**What biaxial strain in the (010) plane brings the density of Li2CuTeS3I (Cm) to a target value**

The question is at which biaxial strain in the (010) plane the density of Li2CuTeS3I (Cm) reaches 3.698 g/cm³, within 0.008 g/cm³. I answered it with calculations using PBE in GPAW. As for the grid, it covers -1, 0, +1 and +2 % and nothing in between, since no other settings could be run.

First try: 0 %, which gives 3.643 g/cm³. The value so far is too low. Since stretching a crystal usually lowers its density, the next setting to try is -1 %, which gave 3.699 g/cm³. With that, the target is met within tolerance and no further runs are needed. Between the runs, an interpolation puts exactly 3.698 g/cm³ at roughly -0.98 %.